**Biaxial strain in the (100) plane needed for a target density in Pb3O4 (Pbam)**

At which biaxial strain in the (100) plane does Pb3O4 (Pbam) have a density of 9.27 g/cm³, within 0.02 g/cm³? To be answered by PET-OMat-S calculations in UPET 0.3.1. Runs are available only at -1.5, -0.75, 0, +0.75 and +1.5 %.

First run at 0 % gives 9.14 g/cm³. Value so far is too low. Since stretching a crystal usually lowers its density, the next setting is −0.75 %, which gives 9.23 g/cm³. Continue further, to −1.5 %: 9.32 g/cm³. The two neighbouring settings −1.5 % and −0.75 % bracket the target of 9.27 g/cm³, yet both results are outside the tolerance, so the search stops here. Nearest result: 9.23 g/cm³, for −0.75 %. Linear estimate of where the target would be reached: −1.08 %.